The aim is to find the thickness of a film with (110) faces at which the band gap of MgTe (rock salt) reaches 1.4 eV, within 0.1 eV. This is determined by calculations with r2SCAN in GPAW. No settings other than 4.2, 8.4, 12.5 and 16.7 Å are accessible to calculation.

The initial run is made at 4.2 Å and gives 2.0 eV.
At the limit of the range the value obtained was higher than required. The search therefore moves inward to 12.5 Å, for which the calculation gives 1.1 eV.
With the target bracketed by the runs at 4.2 Å and 12.5 Å, the next run is placed at 8.4 Å, giving 1.4 eV.
This result lies within the tolerance, and the search ended.

The table below lists each run in the sequence in which it was performed.

```
thickness (Å)  band gap (eV)
4.2                      2.0
12.5                     1.1
8.4                      1.4
```